### The biaxial strain in the (001) plane required for a target volume per atom of Li2MnCoAs2 (P-4m2)

The task is to find the biaxial strain in the (001) plane at which Li2MnCoAs2 (P-4m2) has a volume per atom of 15.399 Å³, within 0.050 Å³, using MACE-MPA-0 in MACE. Calculations are available only at the following settings: -2.4, -1.2, 0, +1.2 and +2.4 %.

The first run, at -1.2 %, gives 14.811 Å³.

The value so far is too low. Since stretching a crystal usually gives it more volume, the next run uses 0 %, which gives 15.035 Å³.

A straight line through the two latest runs gives about +1.9 %. Rounded to the nearest setting, +2.4 %, the run yields 15.500 Å³.

The runs at 0 % and +2.4 % lie on either side of the target. At +1.2 %, in between, the value is 15.266 Å³.

Between the adjacent settings +1.2 % and +2.4 % the result passes through 15.399 Å³, but neither setting gives a value within the tolerance. The best available choice is +2.4 %, at 15.500 Å³. The target would be reached at about +1.9 % on a straight line between the two results.